The question here is at which strain along [100] under uniaxial stress the density of Mn2CuIr (Pmmm) reaches 11.73 g/cm³, within 0.02 g/cm³. I answered it with PET-OMat-S calculations in UPET. I could run the calculations only at the following settings: -2.4, -1.2, 0, +1.2 and +2.4 %.

A first run at -2.4 % resulted in 12.01 g/cm³.

It is known that stretching a crystal usually lowers its density. Because the current value was too high, this pointed to 0 % as the next setting, and the run there gave 11.82 g/cm³.

According to a linear estimate, the target lies at about +1.1 %. The run at +1.2 %, as close to this as the settings allow, gave 11.73 g/cm³.

With this value inside the tolerance, I ended the search, having made three runs.